The biaxial strain in the (001) plane at which VCrB7C (Pm) reaches the wanted volume per atom

For VCrB7C (Pm), we want a volume per atom of 7.631 Å³ (within 0.010 Å³) and ask which biaxial strain in the (001) plane gives it. Calculations with WC in SIESTA were used to find out. The calculations could be done at 0, +0.75, +1.5 and +2.25 % only.

We started at +1.5 % and got 7.530 Å³.

Since stretching a crystal usually gives it more volume and our value was too low, it made sense to try +2.25 % next. That run gave 7.630 Å³.

That is within the tolerance, so the search stops here.